Using GPAW with LDA, we calculate the electron affinity of 13 films with (11-20) faces, one at a time, until one reaches 4.233 eV within 0.070 eV. All structures had been relaxed with PBE before these calculations. From earlier calculations, the candidates have the following values of band gap.

```
candidate        crystal structure                   film  band gap (eV)
ZnS(11-20)                wurtzite                  7.7 Å            2.5
TiHgN2(11-20)                 P3m1                  3.4 Å            1.6
AlGaBiAs(11-20)                R3m                 10.8 Å            0.2
CdHgS2(11-20)                    –  8 Å, S at the surface            1.0
GaInAsP(11-20)                P3m1                  4.1 Å            1.8
B3SbP2(11-20)                 P3m1                  8.5 Å            0.2
MgZnSeS(11-20)                P3m1                 12.1 Å            2.1
CdS(11-20)                       –  8 Å, S at the surface            1.7
InSb(11-20)               wurtzite                  7.0 Å            0.7
CdZnS2(11-20)                  R3m                  8.0 Å            1.8
AlGaPN(11-20)                 P3m1                  5.3 Å            0.9
CaCN2(11-20)                  R-3m                  9.3 Å            2.7
In2B2P3N(11-20)                  –  7 Å, N at the surface            0.8
```

We are guided by a trend from earlier results for films with (11-20) faces: a larger band gap mostly comes with a smaller electron affinity.

AlGaBiAs(11-20) comes first, and its electron affinity is 4.526 eV.

The result is above the target. Next is InSb(11-20), with a larger band gap of 0.7 eV, giving 4.280 eV.

With this result the crystal meets the target of 4.233 eV, and we stop after two runs.